Effect of strain along [010] under uniaxial stress on the transverse strain of W2MoO9 (Cmmm)

To find the strain along [010] under uniaxial stress that gives W2MoO9 (Cmmm) a transverse strain of 0.16 % (within 0.03 %), we ran a series of PET-OMAD-S calculations in UPET. Keep in mind that the calculations are available at -2.4, -1.2, +1.2 and +2.4 % and at no other settings.

We start at +2.4 %. This gives -0.30 %.

At this point the result is too low. It is known that a crystal that is stretched in one direction usually shrinks across it. Following that, the next run uses -1.2 %, and the value there is 0.17 %. That meets the target within the tolerance, which ends the search after two runs.